## Picking a crystal by its minimum optical phonon frequency from crystals that contain chlorine

The task: among 13 crystals that contain chlorine, find one with a minimum optical phonon frequency of 56.15 cm⁻¹, within 2.00 cm⁻¹. Each candidate takes a PET-OMat-S+D3(BJ) calculation in UPET 0.3.1, run one after another. Each candidate's bulk modulus is known from earlier calculations and is shown below.

```
candidate,structure,bulk modulus (GPa)
ZnCdCl4,C2/m,22.2
MgHgBr2Cl2,Cm,19.8
Ti2BrN2Cl,R3m,52.8
Cs2BrCl,R-3m,12.5
ZrPCl,P3m1,34.2
Ti4BrN4Cl3,Fmm2,47.8
CsTlICl,P4mm,11.7
K2CuCl4,P4/mmm,14.9
K3Na2Cl5,Immm,21.2
Mg2AsCl,R3m,29.9
NbBiCl8,C2/m,11.6
Ca3BiCl3,Pm-3m,31.6
Sr3AsCl3,Pm-3m,35.1
```

Earlier results for crystals that contain chlorine show that those with a higher bulk modulus mostly have a higher minimum optical phonon frequency. We use this to guide the choice. Candidate one is Ti2BrN2Cl, and its minimum optical phonon frequency is 91.55 cm⁻¹. That is too high, so the next crystal should have a lower bulk modulus: Sr3AsCl3, with 35.1 GPa. It gives 57.48 cm⁻¹. That is close enough to the target of 56.15 cm⁻¹, so this crystal is the answer.